The task in this exercise is to find the strain along [11-20] under uniaxial stress that brings the uniaxial stress of Al2GaInO6 (R3) to -8.6 GPa, to within 0.8 GPa, using SevenNet-0+D3(BJ) as implemented in SevenNet. Calculations are available only at the following settings: -3, -1.5, +1.5 and +3 %.

Starting at -1.5 %, the calculation yields -4.0 GPa.

So far the result is too high. We know that more stretching needs more tensile stress. Following that, the next run uses -3 % and yields -8.0 GPa. Here the result meets the target within the tolerance, and the search is complete after two runs.